Using PBE+D3(BJ) in VASP, we look for the biaxial strain in the (001) plane at which Sn4Se3S5 (Cm) has a volume per atom of 24.034 Å³, give or take 0.020 Å³. Only the settings 0, +0.75, +1.5 and +2.25 % can be used for runs.

A first run at +0.75 % yields 23.879 Å³. So far the result is too low, and stretching a crystal usually gives it more volume. The search therefore moves to +1.5 %, on the side that corrects this, and obtains 24.037 Å³.

The result is within the tolerance, which ends the search. If one interpolates between the runs, 24.034 Å³ itself falls at about +1.486 %.